The task here is to pick out, from 12 crystals that contain ruthenium, one with a density of states near the Fermi level of 0.66 states/eV per atom to within 0.02 states/eV per atom. The density of states near the Fermi level is calculated one crystal after another, using r2SCAN in the unnamed code.

For each candidate, the mean nearest-neighbour distance from earlier calculations is as follows.

| candidate | structure | mean nearest-neighbour distance (Å) |
|---|---|---|
| TiCuRuW | P4mm | 2.588 |
| RuMo3N4 | P-6m2 | 2.112 |
| RhRu | WC type | 2.657 |
| CaRu2P2 | I4/mmm | 2.487 |
| Zn3Ru | I4/mmm | 2.612 |
| TiTaRhRu | P4mm | 2.652 |
| Al4Co2AgRu | I4/mmm | 2.480 |
| TaNb4Ru5 | C2/m | 2.643 |
| TiTaRu2 | Heusler | 2.695 |
| RuB2 | Pmmn | 1.931 |
| LaGaRu | P4/nmm | 2.704 |
| TaAlRhRu | P4mm | 2.617 |

Guide for the choice: in earlier results for crystals that contain ruthenium, those with a larger mean nearest-neighbour distance mostly also have a higher density of states near the Fermi level.

RhRu goes first and comes out at 1.07 states/eV per atom. The result is above the target, so the next candidate should have a smaller mean nearest-neighbour distance. Al4Co2AgRu has 2.480 Å and comes out at 0.34 states/eV per atom. A linear estimate from the two most recent results suggests a mean nearest-neighbour distance of approximately 2.558 Å. The nearest remaining candidate is TiCuRuW, with 2.588 Å, which yields 0.39 states/eV per atom. The result is below the target, so the next candidate should have a larger mean nearest-neighbour distance. TiTaRhRu has 2.652 Å and comes out at 0.77 states/eV per atom. A straight line through the last two results puts the target at a mean nearest-neighbour distance of about 2.633 Å. Among the remaining candidates, TaNb4Ru5 comes nearest, at 2.643 Å. It gives 0.67 states/eV per atom. That matches the target of 0.66 states/eV per atom, and the search is done after five runs.